### Pressure as a control parameter for the minimum direct gap of Cs2InAgCl6 (Fm-3m)

Calculations with PBE in VASP are used to find the pressure at which the minimum direct gap of Cs2InAgCl6 (Fm-3m) is 0.969 eV, within 0.005 eV. Only the settings 0, 0.5, 1, 1.5 and 2 GPa are accessible to the calculations.

Starting at 0 GPa, the calculation returns 1.027 eV.

The search began at an extreme of the available settings. The value obtained there was too high, which leaves only settings on one side. Of these, 1 GPa is taken next and gives 0.971 eV. The result is within the tolerance, so the search is complete after two runs.